The task is to identify, among 12 crystals that contain phosphorus, a crystal whose band gap equals 0.868 eV within 0.040 eV. Calculations are performed with revPBE in FLEUR for one candidate at a time. The geometries entering the calculations had been obtained earlier by relaxation with PBEsol.

The table below gives the known mean atomic mass of all candidates.

```
candidate,structure,mean atomic mass (u)
Al2SbP,P-4m2,51.67
RuP2,Pnnm,54.34
AlIn2As2P,P3m1,72.91
Ca4AsPO,I4mm,40.32
Al2AsP,R3m,39.96
Ca4P2O,I4/mmm,34.04
CaZn2P2,P-3m1,46.56
CaCd2P2,P-3m1,65.37
Ga6AsP5,P3m1,54.01
NaSnP,P6_3mc,57.56
In2SbP,P4/mmm,95.59
Al2InAsP2,I-4m2,50.94
```

The choice of candidate follows a trend seen in earlier results for crystals that contain phosphorus: where the mean atomic mass is higher, the band gap is mostly smaller.

1. For Ca4AsPO, with which the search opens, the result is 1.283 eV.
2. Because the last result is too high, we move to RuP2, whose mean atomic mass of 54.34 u is higher. The calculation yields 0.489 eV.
3. From the last two results on a straight line, the target lies at about 47.65 u in mean atomic mass. The run on CaZn2P2 (46.56 u) gives 0.867 eV.

The crystal therefore matches the target within the tolerance and is the one the search was looking for.